Screening crystals of space group Pna2_1 by density

Which of 16 crystals of space group Pna2_1 has a density of 3.2 g/cm³, within 0.2 g/cm³? We calculate the density for one candidate at a time with PET-OMAD-S in UPET 0.3.1. The mean atomic mass needs no new calculation. Its values for all candidates are:

| candidate | mean atomic mass (u) |
|---|---|
| NaGaO2 | 31 |
| CdSb2 | 119 |
| ZnGeN2 | 42 |
| MgSiP2 | 29 |
| ZnSnN2 | 53 |
| ZnCl2 | 45 |
| BeSiN2 | 16 |
| MgGeN2 | 31 |
| LiGaO2 | 27 |
| ScInN2 | 47 |
| MgSiAs2 | 51 |
| GaInN2 | 53 |
| MgSiN2 | 20 |
| SiO2 | 20 |
| GaCuO2 | 41 |
| InAlN2 | 42 |

Within crystals of space group Pna2_1, earlier results show that the density is mostly higher when the mean atomic mass is higher. Candidates are chosen with this in mind.

We start with GaCuO2 and obtain a density of 5.9 g/cm³. The result exceeds the target. We pick a crystal with a lower mean atomic mass, BeSiN2 at 16 u, and obtain 3.2 g/cm³. This crystal meets the target of 3.2 g/cm³, and the search stops here.